**Locating the biaxial strain in the (001) plane at which ZnAl2O4 (spinel) reaches a target volume per atom**

The question is which biaxial strain in the (001) plane brings the volume per atom of ZnAl2O4 (spinel) to 9.212 Å³, within 0.008 Å³. Calculations with rigid-ion Morse in LAMMPS 22 Jul 2025 answer it. Runs are available only at -2.4, -1.6, -0.8 and 0 %.

The first run, at 0 %, gives 9.322 Å³.

Stretching a crystal usually gives it more volume. With the value too high, the next run uses −1.6 % and gives 9.216 Å³. This meets the target of 9.212 Å³ within tolerance, so no further runs are needed.